**Targeting a specified surface energy in B3P2N (Imm2) through control of thickness of a film with (100) faces**

The question addressed is which thickness of a film with (100) faces brings the surface energy of B3P2N (Imm2) to 1.194 J/m², within 0.010 J/m². Answers are obtained from r2SCAN calculations carried out in GPAW. Within this study, a crystal can be evaluated at 4.5, 6, 7.5 and 9 Å only.

Starting at 6 Å, one obtains 1.224 J/m². The value is too high. Since one run alone does not indicate the direction, a further calculation is performed at 7.5 Å. It yields 1.192 J/m². This value satisfies the tolerance, and the search therefore ends.